Among 13 crystals of four elements, we look for one with a formation energy of -0.88 eV/atom, to within 0.03 eV/atom. Candidates are calculated one after another with MS1 in VASP. For each candidate, the mean nearest-neighbour distance is already available from previous calculations:

| candidate | mean nearest-neighbour distance (Å) |
|---|---|
| CdCu2SiTe4 (I-42m) | 2.59 |
| Al6SbAs3P2 (P3m1) | 2.45 |
| TiTaCN (P-6m2) | 2.20 |
| TaWCN (P-6m2) | 2.19 |
| SiGe3N4O2 (P1) | 1.73 |
| YSc3InN5 (R3m) | 2.30 |
| In6SbAs3P2 (P3m1) | 2.63 |
| TaNbCN (P-6m2) | 2.22 |
| CdAu2SiTe4 (I-42m) | 2.64 |
| BiSbSeO2 (Cmmm) | 2.44 |
| Be2SiSnAs4 (I-4) | 2.32 |
| Fe2CoNi4Pd (P4/mmm) | 2.50 |
| Be2SiSnSb4 (I-4) | 2.52 |

In earlier results for crystals of four elements, the mean nearest-neighbour distance and the formation energy mostly rise together: a larger mean nearest-neighbour distance, a higher formation energy. This trend guides the search among the candidates. The first candidate is Be2SiSnAs4. Its formation energy comes out at -0.25 eV/atom. To lower the result, SiGe3N4O2 is taken next, with a smaller mean nearest-neighbour distance of 1.73 Å. It gives -0.89 eV/atom. This is the crystal that was looked for. The search took two runs.